We have 9 crystals of three elements and want one with a maximum zone-centre phonon frequency without LO shift of 266 cm⁻¹, give or take 20 cm⁻¹. Each candidate gets its own PBEsol calculation in the unnamed plane-wave code. Earlier calculations already give the mean nearest-neighbour distance of each candidate, listed below.

| candidate | structure | mean nearest-neighbour distance (Å) |
|---|---|---|
| CuAgSi | P6_3/mmc | 2.54 |
| AlRu3W2 | P4/mmm | 2.63 |
| Ca2ClF3 | R3m | 2.35 |
| MnFe2Pt5 | I4/mmm | 2.70 |
| Au2PdSn3 | R-3c | 2.77 |
| Sc6AlN7 | C2/m | 2.18 |
| B2SbN3 | Cmc2_1 | 1.64 |
| ZrCrN2 | P4/mmm | 2.18 |
| SrCuGe3 | I4mm | 2.61 |

For crystals of three elements, earlier results link the two properties in opposite directions: where the mean nearest-neighbour distance is larger, the maximum zone-centre phonon frequency without LO shift is mostly lower. That pattern steers the search.

We begin with SrCuGe3, which gives 223 cm⁻¹.

That is too low, so we pick a crystal with a smaller mean nearest-neighbour distance: CuAgSi, with 2.54 Å. It gives 275 cm⁻¹.

With that, the search finds its crystal and ends.